We look for a density of 1.9 g/cm³, within 0.1 g/cm³, among 12 crystals that contain chlorine. The candidates are calculated one after the other with r2SCAN, run in GPAW.

We start from what is known. The following table lists the mean atomic mass of each candidate.

```
candidate          structure  mean atomic mass (u)
Na2LiScCl6             Fm-3m                    31
Cs3BiCl6               Fm-3m                    82
CsPbBr2Cl             P4/mmm                   107
K2SnCl6               P4/mnc                    46
KClO3                    R3m                    25
PbHCl                 P4/nmm                    81
CsInCl3     cubic perovskite                    71
K2NaAsCl6              Fm-3m                    39
MgH4Cl2O2               C2/m                    15
Cs2GeCl6               Fm-3m                    61
K2BrClO6                 R3m                    29
CsZnCl3     cubic perovskite                    61
```

For crystals that contain chlorine, earlier results suggest a pattern. Where the mean atomic mass is higher, the density is mostly higher as well. We let this guide the search.

The search opens with Na2LiScCl6, whose density turns out to be 2.1 g/cm³. That is too high, so next we pick a crystal with a lower mean atomic mass: KClO3, at 25 u. It gives 2.5 g/cm³. The rule of thumb fails for KClO3. Its result lies further from the target, so the mean atomic mass does not tell the whole story. We go on. We are above the target, so the next crystal should have a lower mean atomic mass. MgH4Cl2O2 fits, with 15 u, and gives 1.9 g/cm³. That value is near enough to the target, and we stop here with this crystal.